We searched for the pressure at which NbFeSb (half-Heusler) had an elastic constant C11 of 379.68 GPa, allowing a deviation of 4.00 GPa. All runs used PBEsol in VASP 6.6.1. We restricted ourselves to 0, 3, 6 and 12 GPa, because no calculations could be carried out at any other setting.

As a starting point we chose 0 GPa. The result was 342.01 GPa.

We had started at one end of the range, and the result there was already too low. Because no setting lay further out on that side, the search could only continue in the other direction. The next run used 6 GPa and returned 382.21 GPa.

That was close enough, and the search ended here.

An interpolation between the runs put the exact value of 379.68 GPa at about 5.62 GPa.